### The electron affinity of GaAlN2 (P3m1) as a function of thickness of a film with (11-20) faces: locating the target

This part of the work searches over thickness of a film with (11-20) faces for GaAlN2 (P3m1) until its electron affinity matches 3.53 eV to within 0.01 eV, using r2SCAN+rVV10 calculations in VASP. All geometries come from an earlier relaxation with PBE. Only 4.8, 6.3, 7.9 and 9.5 Å are open to us as settings for the runs.

The first run, at 4.8 Å, gives 3.83 eV.

A value that is too high from the very end of the range narrows things down to one side. Our next run therefore used 7.9 Å, and it returned 3.53 eV.

That result falls inside the tolerance, which completes the search.